Among 12 crystals of three elements, we look for a bulk modulus of 90 GPa, within 7 GPa. Calculations with PET-OMat-S in UPET handle one candidate at a time.

Each candidate's volume per atom is already known from past calculations. The table gathers them in one place.

```
candidate  structure  volume per atom (Å³)
Cr6GeSn        P-3m1                  13.3
WMoC          I4_1md                  12.6
Fe3CoNi8        Pmmm                  11.0
TaAl10Cu         R-3                  16.1
V2GePb          Pmmm                  17.4
Zr3Sn3N8        R-3m                  13.8
TaCo4W         F-43m                  12.3
Ni2CuPt        P-6m2                  12.6
TiMnO4          Cmmm                  10.2
HfV2C3          Immm                  10.2
Re2MoO9         Cmmm                  15.1
InB4Sb5           Cm                  21.1
```

For crystals of three elements, the volume per atom and the bulk modulus tend to move in opposite directions. Earlier results show that a larger volume per atom mostly means a lower bulk modulus. The search follows that hint.

We start with TiMnO4. The calculation gives 200 GPa.

That is too high, so the next candidate should have a larger volume per atom. The choice is TaAl10Cu, whose volume per atom is 16.1 Å³. It gives 92 GPa.

That makes this crystal the answer. It took two runs to find it.